Among 12 films with (100) faces that contain oxygen, a crystal with an electron affinity of 5.94 eV, within 0.20 eV, is sought. The candidates are calculated individually with TPSS in VASP 6.6.1. Prior to these calculations, all structures were relaxed using PBEsol. The table below lists the band gap of each candidate, taken from previous calculations.

```
candidate       crystal structure                     film  band gap (eV)
HfO2(100)                       –    7 Å, O at the surface            3.8
Zr2SO3(100)                     –   10 Å, S at the surface            1.5
AlPO4(100)                    I-4                   10.1 Å            4.3
GaInO3(100)                  C2/m                   12.7 Å            2.0
GeSnO4(100)                  Cmmm                   12.9 Å            0.9
HfTiO4(100)                Pmn2_1                    7.8 Å            4.0
SiGeO4(100)                  P2_1                    4.4 Å            4.3
ZrO2(100)                       –   10 Å, O at the surface            3.8
SnSiO4(100)                Pmn2_1                    5.9 Å            1.6
Zr2SeO3(100)                    –  10 Å, Se at the surface            0.8
ZrTiO4(100)                  Pmma                    7.8 Å            2.5
BaSrZr2O6(100)              I-42m                    5.8 Å            3.9
```

Among films with (100) faces that contain oxygen, a larger band gap has in earlier results mostly gone together with a smaller electron affinity. The search makes use of this tendency. For the first candidate, HfTiO4(100), the electron affinity comes out as 3.34 eV. Since the value falls short of the target, the next candidate has a smaller band gap. This is SnSiO4(100) (1.6 eV), which yields 5.96 eV. Since the value is sufficiently close to the target of 5.94 eV, this is the crystal that was being looked for. The search required two runs.